Using VASP 6.6.1 with PBEsol, a series of runs is made to locate the strain along [1-100] under uniaxial stress at which the uniaxial stress of GaN (wurtzite) matches −3.441 GPa to within 0.700 GPa. The available runs are restricted to -2.4, -1.2, +1.2 and +2.4 %.

Starting at +2.4 % yields 6.867 GPa.

The value so far is too high. Since more stretching needs more tensile stress, the next setting lies on the side this indicates, and +1.2 % gives 3.420 GPa.

On a linear estimate from the two most recent runs, the target lies near −1.2 %. A run at −1.2 %, the nearest available setting, gives −3.532 GPa.

That lies within tolerance of the target of −3.441 GPa, and the search stops after three runs.

The table below gives each of the runs described above, in the order in which they were completed.

\begin{tabular}{lr}
\hline
strain (\%) & uniaxial stress (GPa) \\
\hline
2.4 & 6.867 \\
1.2 & 3.420 \\
-1.2 & -3.532 \\
\hline
\end{tabular}